This search varies the pressure for PbBi2Te4 (I-4m2). The target lattice parameter a is 6.22 Å, within 0.01 Å. Each run is a calculation with r2SCAN in the unnamed code. Calculations can be done at 0, 1.5, 3 and 6 GPa and at no other setting.

Run 1 is at 6 GPa. It gives 6.12 Å. The value is too low. We know that pressure usually shortens the lattice parameters. So we move to 1.5 GPa. The result is 6.28 Å.

Drawing a straight line through the last two results points to about 3.2 GPa. The next run is at 3 GPa, the nearest possible. It gives 6.22 Å. This is within the tolerance. The search ends.